This example shows how to search 11 crystals of three elements for a band gap of 1.9 eV, to within 0.2 eV, by calculating the band gap of one candidate at a time with HSE06 in PySCF. These calculations start from crystal structures that had been relaxed with another method, namely PBEsol. The following table gives the mean atomic mass of each candidate. These values are already known.

| candidate | structure | mean atomic mass (u) |
|---|---|---|
| Li4HI3 | Pm-3m | 51.18 |
| HgPbSe2 | P3m1 | 141.43 |
| AlIn3Sb4 | P3m1 | 107.31 |
| InBN2 | P3m1 | 38.41 |
| VFeSb | half-Heusler | 76.18 |
| Ca4Te3Se | Pm-3m | 77.76 |
| GaBN2 | P3m1 | 27.14 |
| Pb2TeS | R-3m | 143.51 |
| AlIn2P3 | P3m1 | 58.26 |
| Pb4Se3S | P4/mmm | 137.22 |
| AlBN2 | P3m1 | 16.45 |

For crystals of three elements, earlier results suggest that the band gap is mostly smaller where the mean atomic mass is higher. This is our guide in choosing the next candidate.

The search starts with VFeSb, for which we obtain 1.4 eV. The result is below the target, so the next candidate should have a lower mean atomic mass. We choose AlIn2P3, with 58.26 u, and get 2.0 eV. That is close enough to the target of 1.9 eV, so the search ends with this crystal.